Using PW91 in VASP, the density is calculated candidate by candidate until one of the 12 crystals that contain selenium comes within 0.100 g/cm³ of 5.003 g/cm³. Known values of mean atomic mass for all candidates are listed here.

```
candidate             mean atomic mass (u)
GeSe (rock salt)                      75.8
Li2Se (antifluorite)                  31.0
PbSe (rock salt)                     143.1
CdHgSeS (R3m)                        106.0
SnPb2Se3 (P-3m1)                     128.3
InAgSe2 (I-42d)                       95.2
GaCuSeS (I2_12_12_1)                  61.1
CdPbSe2 (P4/mmm)                     119.4
Cd4Te2SeS (P2/m)                     102.0
Cd2SnPb2Se5 (R3m)                    115.3
Zn4SnTe4Se (P4mm)                     97.0
GaAuSe2 (P3m1)                       106.2
```

Earlier results for crystals that contain selenium show that those with a higher mean atomic mass mostly have a higher density. This guides the choice of candidates.

First in line is Cd4Te2SeS, with a density of 6.645 g/cm³. Since the value is above the target, a candidate with a lower mean atomic mass is chosen: GaCuSeS, at 61.1 u. Its result is 4.865 g/cm³. The last two results, joined by a straight line, point to a mean atomic mass near 64.3 u. Next is GeSe, whose mean atomic mass of 75.8 u is the closest remaining. The result is 5.527 g/cm³. Search result: no match. Based on the results so far and the rule that guided the search, the wanted crystal should have a mean atomic mass between 61.1 u and 75.8 u, but none of the untried candidates falls in that range. The closest value came from GaCuSeS, at 4.865 g/cm³.